Goal: among 10 crystals that contain aluminium, a crystal with a minimum direct gap of 2.90 eV (within 0.09 eV). Each candidate was run singly with PBEsol in SIESTA.

Known from previous calculations, the formation energy of the candidates was as follows.

| candidate | structure | formation energy (eV/atom) |
|---|---|---|
| Al3CuAs2Te2 | P-4m2 | -0.322 |
| YAlO3 | I4/mcm | -3.480 |
| LaAl2SbO6 | R3 | -2.818 |
| AlIn4P5 | Cm | -0.264 |
| AlIn2N3 | Cm | -0.561 |
| Y4AlInN6 | P3m1 | -1.439 |
| ScAl2InO6 | Imm2 | -2.862 |
| Al2GaAsP2 | I-4m2 | -0.465 |
| Al4CSN2 | I-42m | -0.963 |
| AlInHgTe4 | I-4 | -0.345 |

Earlier results for crystals that contain aluminium showed that those with a higher formation energy mostly had a smaller minimum direct gap. This guided the choice of candidates.

Run 1 was on AlInHgTe4. The minimum direct gap came to 0.95 eV. Since the value was too low, the next candidate needed a lower formation energy. ScAl2InO6, at -2.862 eV/atom, was run and gave 2.29 eV. The last result was below the target. Next was YAlO3, chosen for its lower formation energy of -3.480 eV/atom, and it gave 3.62 eV. The search ended without a match. The results so far and the rule guiding the search indicated that the wanted crystal should have a formation energy between -3.480 eV/atom and -2.862 eV/atom, but none of the untried candidates fell in that range. The closest result was that of ScAl2InO6, at 2.29 eV.